# Locating, among crystals that contain tantalum, a crystal of given Young's modulus

Which of 10 crystals that contain tantalum reaches a Young's modulus of 197.86 GPa, within 9.00 GPa? To answer this, I computed the Young's modulus of one candidate at a time with PET-OMAD-S in UPET.

From earlier calculations, I compiled the formation energy of all candidates, as listed below.

```
candidate    structure  formation energy (eV/atom)
ZrTa4C5           R-3m                     −0.7716
TaNbWC3           P3m1                     −0.3777
TaNb            P2_1/m                     −0.0006
Ta3W2C5         I4/mmm                     −0.3237
ZrTa2MoSi8        C222                     −0.5735
Ta2Al5Cu        P4/mmm                     −0.2187
TiTa4Ru5        P4/mmm                     −0.3976
Ta2VCN2             Pm                     −0.8616
Ti3Ta2Al11        P4mm                     −0.3481
ZrTa3Si2Ge2       Fmmm                     −0.2978
```

The choice of candidates was guided by earlier results for crystals that contain tantalum, in which a higher formation energy was mostly accompanied by a lower Young's modulus.

I began with ZrTa4C5 and found a Young's modulus of 410.03 GPa. With the result too high, I selected Ta3W2C5, which has a higher formation energy of −0.3237 eV/atom. It yielded 386.16 GPa. Since the result is above the target, the next candidate was TaNb, with a higher formation energy of −0.0006 eV/atom. This gave 65.53 GPa. A straight line through the last two results puts the target at a formation energy of about −0.1339 eV/atom. Of the remaining candidates, Ta2Al5Cu comes closest, at −0.2187 eV/atom, and it gave 196.01 GPa. With this result inside the tolerance, I identified this crystal as the one sought.